# Screening crystals that contain palladium for a target volume per atom

The task is to find, among 8 crystals that contain palladium, one with a volume per atom of 16.22 Å³, within 0.10 Å³. Candidates are calculated one after another with SevenNet-l3i5 in SevenNet. The table gives the known mean atomic mass of every candidate.

```
candidate      structure  mean atomic mass (u)
NiPd3Si3Ge            Pm                  66.9
NaAgPdH4           I-4m2                  34.5
InNi2Au2Pd2Ge       P3m1                 114.0
Pd2PtRuSi4            Pm                  77.7
CoPd3             P4/mmm                  94.5
VNi2Pd3SiGe2          Pm                  73.4
Li2Pd3TeO8          R-3m                  42.1
PdPtSiGe              Pm                 100.6
```

We can use a trend from earlier results for crystals that contain palladium: those with a higher mean atomic mass mostly show a larger volume per atom.

1. The first candidate is VNi2Pd3SiGe2, and its volume per atom comes out as 13.95 Å³.
2. This is too low, so we move to a crystal with a higher mean atomic mass: PdPtSiGe, with 100.6 u. It gives 16.08 Å³.
3. Because the last result is too low, the next choice is InNi2Au2Pd2Ge, a crystal with a higher mean atomic mass (114.0 u). It gives 16.20 Å³.

This crystal therefore meets the target of 16.22 Å³, and the search is complete.